Which of 9 crystals of three elements has a longitudinal speed of sound of 5.310 km/s, within 0.200 km/s? Candidates are calculated one after another with PET-MAD-S 1.6, run in UPET.

Known volume per atom of the candidates, from previous calculations:

```
candidate,volume per atom (Å³)
HfW3N4 (C2/m),10.5
Ta4CN (P31m),13.5
AuPtSn8 (C222),24.8
TaAlRu (Amm2),15.3
CuAu3Bi4 (P2/m),24.7
AlInS3 (R3c),19.5
KTlCl2 (P-3m1),32.3
Al2CoRu (P4/mmm),12.4
ScAlN2 (R-3m),9.7
```

Earlier results for crystals of three elements show that those with a larger volume per atom mostly have a lower longitudinal speed of sound. This was used to guide the choice.

For CuAu3Bi4, taken first, the longitudinal speed of sound is 2.872 km/s. Below target, so the next candidate has a smaller volume per atom: TaAlRu at 15.3 Å³, giving 5.241 km/s. The target is met by TaAlRu, at 5.241 km/s. The search ends after two runs.